## Screening crystals that contain arsenic for a target Young's modulus

Using UPET with PET-OMat-S+D3(BJ), we calculate the Young's modulus of 12 crystals that contain arsenic, one at a time, until one reaches 36 GPa within 3 GPa. From earlier calculations, the candidates have the following values of formation energy.

| candidate | formation energy (eV/atom) |
|---|---|
| Al2AsP (Pm) | -0.487 |
| Al3Tl3Sb2AsP3 (P31m) | -0.011 |
| Al2In2SbAsP2 (Pm) | -0.214 |
| GaIn4AsP4 (Cm) | -0.210 |
| Al2GaAs3 (Cc) | -0.368 |
| Al3SbAsP (Cm) | -0.315 |
| Al2GaSbAs2 (P3m1) | -0.229 |
| AlB2AsP2 (Imm2) | -0.175 |
| Bi4AsTe4Br (C2/m) | -0.227 |
| Ga4InAs4P (I-4) | -0.276 |
| CdPbAs2 (I-42d) | 0.121 |
| Al2Ga2In2Sb5As (Pm) | -0.067 |

Earlier results for crystals that contain arsenic show that those with a higher formation energy mostly have a lower Young's modulus, which guides our choice among them.

The first candidate is Al2Ga2In2Sb5As, with a Young's modulus of 64 GPa. The value is above the target. The next candidate should have a higher formation energy. Al3Tl3Sb2AsP3 has -0.011 eV/atom, and it gives 67 GPa. The result for Al3Tl3Sb2AsP3 breaks the rule of thumb, a reminder that the formation energy is not the only factor. The search continues. To bring the value down, the search moves to a higher formation energy and takes CdPbAs2 (0.121 eV/atom), which gives 36 GPa. The search ends here, since this crystal is the one that matches 36 GPa.